Among 10 crystals that contain selenium, find one with a volume per atom of 29.3 Å³ (tolerance 0.3 Å³). Calculations: PBEsol+D3(BJ) in VASP, one candidate per run. Candidates and their known mean atomic mass:

```
candidate,structure,mean atomic mass (u)
Cd5TeSe4,I-4m2,100.55
InSe,P6_3/mmc,96.90
ZnCd3Se4,P-43m,89.81
ZnCu2SnSe3S,Cm,72.52
Ca3SeC,Pm-3m,42.24
GaSe,P6_3/mmc,74.35
LiAlSe2,R3m,47.97
MgCdHgSe3,P3m1,95.70
Hg5TeSe4,I-4m2,144.64
MgSe,rock salt,51.64
```

Among crystals that contain selenium, those with a higher mean atomic mass have mostly had a larger volume per atom in earlier results. That guides which candidate to try.

Starting with InSe: 27.6 Å³. Too low. A higher mean atomic mass should help, so the next candidate is Cd5TeSe4, with a mean atomic mass of 100.55 u. It gives 28.4 Å³. As the value fell short of the target, Hg5TeSe4, whose mean atomic mass is higher at 144.64 u, was calculated next and gave 29.1 Å³. So this one matches 29.3 Å³, and the search ends here.